Searching crystals of two elements for a crystal with a given band gap

We calculate the band gap of 9 crystals of two elements one by one with PBE in CP2K 2026.2 until one reaches 7.488 eV within 0.200 eV. These calculations start from structures that we relax beforehand with r2SCAN. Below, we list the mean atomic mass of each candidate, available before the search.

```json
[
  {"candidate": "RbBr (rock salt)", "mean atomic mass (u)": 82.69},
  {"candidate": "CaF2 (fluorite)", "mean atomic mass (u)": 26.02},
  {"candidate": "Nb3In (Pm-3n)", "mean atomic mass (u)": 98.38},
  {"candidate": "LuTe2 (P4/nmm)", "mean atomic mass (u)": 143.39},
  {"candidate": "Hf3N2 (R-3m)", "mean atomic mass (u)": 112.70},
  {"candidate": "Na3Sb (P6_3/mmc)", "mean atomic mass (u)": 47.68},
  {"candidate": "InP (rock salt)", "mean atomic mass (u)": 72.90},
  {"candidate": "ZrO2 (P4_2/nmc)", "mean atomic mass (u)": 41.07},
  {"candidate": "Y2O3 (P-3m1)", "mean atomic mass (u)": 45.16}
]
```

The choice follows a trend from earlier results for crystals of two elements: where the mean atomic mass is higher, the band gap is mostly smaller.

For Na3Sb, the first candidate, we get 0.476 eV.

To bring the value up, we take CaF2, a crystal with a lower mean atomic mass of 26.02 u. The result is 7.357 eV.

The result identifies this crystal as the one sought, which completes the search.